**Finding the biaxial strain in the (010) plane that gives AlGaO3 (Cm) a wanted minimum direct gap**

At which biaxial strain in the (010) plane does the minimum direct gap of AlGaO3 (Cm) reach 3.334 eV, within 0.010 eV? This is answered with PBE calculations in ABINIT. The available settings are -3, -2, -1 and 0 %. Runs at other values are not possible.

At -2 % the result is 3.278 eV. The result lies below the target. To find the direction, a second point is calculated at 0 %. It gives 3.104 eV. A linear estimate through the two latest runs points to about -2.6 %. Taking the nearest setting, -3 %, we obtain 3.339 eV. Since this lies within the tolerance, the setting is accepted and the search ends.